The task is set for ZrHf3O8 (P1). At which biaxial strain in the (001) plane does its effective electron mass come to 2.300 mₑ, within 0.030 mₑ? Calculations with SCAN in VASP 6.6.1 are used to answer this. Relaxation of the structures was done beforehand, with r2SCAN. No settings other than -0.75, 0, +0.75 and +1.5 % can be used for the runs.

The starting point is -0.75 %. There, 1.772 mₑ is found. Too low a value was returned by the first run. That run had been made at an extreme setting. For this reason the remaining candidates all lie on one side, and +0.75 % is taken next. The result is 2.129 mₑ. A straight line through the last two results points to about +1.47 %. The closest available setting, +1.5 %, gives 2.307 mₑ. This is within the tolerance, and the search ends.